This search runs through 15 crystals of two elements, one PBE calculation in VASP at a time, until a density of 2.6 g/cm³, within 0.4 g/cm³, turns up.

Below, each candidate appears with its known mean atomic mass.

<table>
<tr><th>candidate</th><th>mean atomic mass (u)</th></tr>
<tr><td>V3Si2 (P-3m1)</td><td>41.8</td></tr>
<tr><td>W3Ge2 (P-3m1)</td><td>139.4</td></tr>
<tr><td>W3C2 (P-3m1)</td><td>115.1</td></tr>
<tr><td>SbO4 (P4/mmm)</td><td>37.2</td></tr>
<tr><td>HfTa (rock salt)</td><td>179.7</td></tr>
<tr><td>B3C2 (P4mm)</td><td>11.3</td></tr>
<tr><td>SrY3 (Cu3Au type)</td><td>88.6</td></tr>
<tr><td>BiBr2 (I4/mmm)</td><td>122.9</td></tr>
<tr><td>Ba3Pb2 (Pm-3m)</td><td>165.3</td></tr>
<tr><td>B3N2 (P-3m1)</td><td>12.1</td></tr>
<tr><td>Mg7O (I-43m)</td><td>23.3</td></tr>
<tr><td>Ti3W2 (P6/mmm)</td><td>102.3</td></tr>
<tr><td>ScSi2 (CdI2 type)</td><td>33.7</td></tr>
<tr><td>ScTa (Pmma)</td><td>113.0</td></tr>
<tr><td>Hg2O (antifluorite)</td><td>139.1</td></tr>
</table>

For crystals of two elements, earlier results link the two properties: where the mean atomic mass is higher, the density is mostly higher too. That pattern steers the search.

First up is Ba3Pb2, yielding 4.6 g/cm³. That is too high, so we pick a crystal with a lower mean atomic mass: W3Ge2, with 139.4 u. It gives 13.5 g/cm³. Here the rule of thumb fails: W3Ge2 lands further from the target, and the mean atomic mass proves only a rough guide. The search continues. To bring the value down, we try B3C2, with a mean atomic mass of 11.3 u, which is lower. It returns 2.8 g/cm³. That matches the target of 2.6 g/cm³, and the search ends after three runs.